Finding the right strain along [11-20] under uniaxial stress for a chosen mean nearest-neighbour distance in Si4Ge (R3m)

We want the strain along [11-20] under uniaxial stress at which Si4Ge (R3m) has a mean nearest-neighbour distance of 2.3518 Å, to within 0.0006 Å, and we find it with PBEsol calculations in VASP. Results can be obtained for -2.25, -1.5, -0.75 and 0 % and nothing in between.

We start at 0 % and get 2.3625 Å. With the current value too high, we can use a simple physical fact. Stretching a crystal usually moves its atoms apart. Following this, the search moves to -0.75 % and obtains 2.3598 Å.

That was a step the right way, but not a big enough one. At -1.5 %, further along, the result is 2.3564 Å. The last two runs, joined by a straight line, reach the target at roughly -2.51 %. So the next run is at -2.25 %, the nearest setting available, giving 2.3514 Å. With this result inside the tolerance, the search is complete after four runs.

Here is the full list of runs, set out in the order in which they were made.

| strain (%) | mean nearest-neighbour distance (Å) |
|---|---|
| 0 | 2.3625 |
| -0.75 | 2.3598 |
| -1.5 | 2.3564 |
| -2.25 | 2.3514 |